### Which biaxial strain in the (010) plane brings the minimum direct gap of ZnCd2Te3 (Cmc2_1) to a set value?

The task is to find the biaxial strain in the (010) plane at which ZnCd2Te3 (Cmc2_1) has a minimum direct gap of 0.641 eV, within 0.008 eV. Calculations with PBEsol in VASP provide the answer. You can run the calculation only at -1, 0, +1 and +2 %.

The first run, at 0 %, gives 0.784 eV.

That is too high, and one run does not show which way to go, so the second run uses -1 %. It gives 0.801 eV.

Wrong direction: the next run, at +1 %, lies on the other side and gives 0.737 eV.

The last step went the right way but not far enough, so the next run goes further, to +2 %. It gives 0.638 eV.

The value is within the tolerance, and the search ends after four runs.

The interpolated setting for exactly 0.641 eV is about +1.97 %.